## Biaxial strain in the (0001) plane as a means of adjusting the volume per atom of InGaZnO4 (R3m)

The question was at which biaxial strain in the (0001) plane the volume per atom of InGaZnO4 (R3m) comes to 12.288 Å³, within 0.010 Å³. We answered it with vdW-DF-cx calculations in SIESTA. Runs can be performed at 0, +0.8, +1.6 and +2.4 %, and at no other setting.

A first calculation at 0 % yielded 12.004 Å³. So far the result is too low. It is known that stretching a crystal usually gives it more volume. The search therefore moves to +0.8 %. There the value is 12.103 Å³.

A linear estimate from the last two runs places the target near +2.29 %. We used the nearest available setting, +2.4 %, and obtained 12.293 Å³. With 12.293 Å³ at +2.4 %, the target was reached.